At which biaxial strain in the (001) plane does the density of NbVCN (P4/mmm) reach 7.370 g/cm³, within 0.030 g/cm³? This is determined here through PET-OMAD-S calculations in UPET. Results can be obtained at -2.4, -1.2, 0, +1.2 and +2.4 %. Intermediate or additional settings are not available.

The first run, at −2.4 %, gives 7.500 g/cm³. At this stage the result is too high. It is known that stretching a crystal usually lowers its density. The search therefore moves to −1.2 %, where the value is 7.365 g/cm³. The target is thereby reached within the tolerance, which ends the search after a total of two runs.